Exercise: matching a maximum zone-centre phonon frequency without LO shift within a set of crystals that contain titanium

The task is to find, among 11 crystals that contain titanium, a crystal whose maximum zone-centre phonon frequency without LO shift is 287.0 cm⁻¹ within 20.0 cm⁻¹. Each candidate is computed in turn with SevenNet-l3i5+D3(BJ) in SevenNet 0.13.0.

Here are the candidates together with their mean nearest-neighbour distance, taken from earlier calculations.

```
candidate           mean nearest-neighbour distance (Å)
Ca2ZrTiO6 (Amm2)                                   2.00
TiZn2SnO6 (R3)                                     1.97
Mg2TiSnO6 (Pmm2)                                   1.94
Sr3HfTiO7 (I4mm)                                   2.13
TiC3O8 (C2)                                        1.42
MgTiSe3 (P4mm)                                     2.45
BaCaTi2O6 (R3m)                                    2.03
Ba2HfTiSe6 (Fm-3m)                                 2.74
HfTiPb2O6 (Fm-3m)                                  2.16
TiO2 (Pbcn)                                        1.87
Hf3TiS8 (P2/m)                                     2.49
```

To guide the choice, we use a trend from earlier results for crystals that contain titanium: those with a larger mean nearest-neighbour distance mostly have a lower maximum zone-centre phonon frequency without LO shift. We begin with BaCaTi2O6 and obtain 803.4 cm⁻¹. Too high, then. Next is Ba2HfTiSe6, whose mean nearest-neighbour distance of 2.74 Å is larger, and it yields 279.8 cm⁻¹. This is the crystal we were looking for, so the search ends.